Biaxial strain in the (001) plane as a means of setting the effective hole mass of Mg5Cd2O7 (I4/mmm)

At what biaxial strain in the (001) plane does the effective hole mass of Mg5Cd2O7 (I4/mmm) reach 0.77 mₑ, within 0.01 mₑ? We answer this with PBE calculations in VASP 6.6.1. Runs are limited to -3, -1.5, 0, +1.5 and +3 %, and no intermediate settings are available.

A first calculation is made at -1.5 % and gives 0.66 mₑ.

As the result is too low and the direction of change is not yet known, a second calculation follows at 0 %. It yields 0.68 mₑ.

This step went the right way without reaching the target. Continuing in the same direction to +1.5 % gives 0.72 mₑ.

The last two results define a straight line that meets the target at about +3.4 %. At +3 %, the nearest setting available, the value is 0.76 mₑ.

The result is within the tolerance of the target value, so no further runs are needed.